Finding the biaxial strain in the (001) plane that gives Y2TeO2 (I4/mmm) a chosen effective electron mass

The question was at which biaxial strain in the (001) plane the effective electron mass of Y2TeO2 (I4/mmm) reached 2.02 mₑ, within 0.01 mₑ. We answered it with PBEsol calculations in VASP. Runs were possible only at -1, 0, +1 and +2 %.

First we tried 0 %. That gave 1.97 mₑ.

The result fell short. We needed a second point, so we ran at -1 %. The value was 2.02 mₑ. The result was close enough to the target of 2.02 mₑ. The search ended after two runs.